# The formation energy of crystals that contain silver and the search for a target value

Sought: a crystal among 14 crystals that contain silver with a formation energy of -0.1771 eV/atom, to within 0.0400 eV/atom. Calculations use r2SCAN in the unnamed code, one candidate after another. The table lists the volume per atom for each candidate, taken from earlier calculations.

```
candidate       structure  volume per atom (Å³)
CoAgSi2            Pmn2_1                14.887
NiCuAgSn             Pmmm                14.950
Ba2Ag2O3             C2/m                22.742
MgAg2GeSe4            I-4                25.836
Zr4Ti4Cu3Ag          I4mm                17.803
TiAg                P-3m1                17.323
CuAg2Sn3             R-3c                21.652
Na4AgAu3Te2Se2       Fmm2                23.390
Mg2GaAgSe4          I-42m                25.586
In2AgAu5O4             Pm                19.151
Na2CuAgI4           P-42m                37.084
CsAgMoS4            F-43m                43.909
In2CuAgTe2Se2          C2                29.117
Ta3AgPtW3            Pmmm                16.602
```

Earlier results for crystals that contain silver link volume per atom and formation energy: where the volume per atom is larger, the formation energy is mostly lower. This rule guides the search. The first calculation, for Mg2GaAgSe4, gives -1.0010 eV/atom. That is too low, so a crystal with a smaller volume per atom comes next: CoAgSi2, with 14.887 Å³. It gives 0.1277 eV/atom. A linear estimate puts the target near a volume per atom of 17.776 Å³, so Zr4Ti4Cu3Ag, the nearest remaining at 17.803 Å³, comes next. The result is -0.0418 eV/atom. A straight line through the last two results puts the target at a volume per atom of about 20.131 Å³. Of those left, In2AgAu5O4 comes nearest (19.151 Å³), and it gives -0.1574 eV/atom. It is therefore the crystal that was sought, and no further candidates need checking.